### A screen of crystals of space group P-6 for a desired elastic constant C11

The aim is to identify, among 12 crystals of space group P-6, one with an elastic constant C11 of 302.17 GPa within 10.00 GPa, and to this end the candidates are calculated one at a time with PET-OMat-S in UPET. For each of the candidates, the mean nearest-neighbour distance is known from previous calculations, as summarised in the table that follows.

\begin{tabular}{lr}
\hline
candidate & mean nearest-neighbour distance (Å) \\
\hline
Sc6SiSnB & 2.7042 \\
Hf6AlBSb & 2.7268 \\
ZrWN2 & 2.1136 \\
Ca3Ag3BiP2 & 2.8493 \\
Mn3Pd3AsP2 & 2.4426 \\
Pt6Si2Pb & 2.5317 \\
ZrVRuN3 & 2.0883 \\
TiTa2Nb2WN6 & 2.0743 \\
Ge3Sn3N8 & 1.9151 \\
Ba3Sr3Zn2N6 & 2.2749 \\
Ru6SiGe2 & 2.4343 \\
Ni6Si2Ge & 2.3467 \\
\hline
\end{tabular}

Earlier results for crystals of space group P-6 show that those with a larger mean nearest-neighbour distance mostly have a lower elastic constant C11, and this trend guides the choice of candidates.

1. The first candidate is Mn3Pd3AsP2, and its elastic constant C11 is calculated to be 144.85 GPa.
2. Since this is too low, a crystal with a smaller mean nearest-neighbour distance is taken next: ZrVRuN3, with a mean nearest-neighbour distance of 2.0883 Å, which gives 306.27 GPa.

The search therefore ends with this crystal, which matches the target of 302.17 GPa after two runs.